## Crystal selection by formation energy among crystals that contain tantalum

The question is which of 10 crystals that contain tantalum has a formation energy equal to −0.3942 eV/atom to within 0.0600 eV/atom. Candidates are calculated one after another with r2SCAN, using VASP.

The mean nearest-neighbour distance of each candidate, known from earlier calculations, is listed below.

<table>
<tr><th>candidate</th><th>structure</th><th>mean nearest-neighbour distance (Å)</th></tr>
<tr><td>TaMo2N3</td><td>R32</td><td>2.192</td></tr>
<tr><td>TaSiGe</td><td>F222</td><td>2.562</td></tr>
<tr><td>Ta2CuRu</td><td>P4/mmm</td><td>2.707</td></tr>
<tr><td>Ti2TaAl6</td><td>C222</td><td>2.707</td></tr>
<tr><td>Hf2TaNbN4</td><td>P-6m2</td><td>2.221</td></tr>
<tr><td>Ta2NbCN2</td><td>Pm</td><td>2.091</td></tr>
<tr><td>TaMo3C4</td><td>Pm-3m</td><td>2.195</td></tr>
<tr><td>ScTaO4</td><td>Cmmm</td><td>2.000</td></tr>
<tr><td>Ti3TaSi2Ge2</td><td>Pmmm</td><td>2.603</td></tr>
<tr><td>TaNb2Al7Ni2</td><td>Cm</td><td>2.648</td></tr>
</table>

Among crystals that contain tantalum, a larger mean nearest-neighbour distance has mostly gone with a higher formation energy in earlier results. The next candidate is chosen on this basis.

Candidate 1: Ti2TaAl6. Calculated formation energy: −0.1244 eV/atom. To lower the result, TaNb2Al7Ni2 is chosen, whose mean nearest-neighbour distance is smaller (2.648 Å). Its value is −0.3075 eV/atom. Linear estimate: target at mean nearest-neighbour distance ≈ 2.620 Å. Nearest remaining candidate: Ti3TaSi2Ge2, mean nearest-neighbour distance 2.603 Å. Result: −0.3964 eV/atom. This is the crystal that was looked for. No further candidates are examined.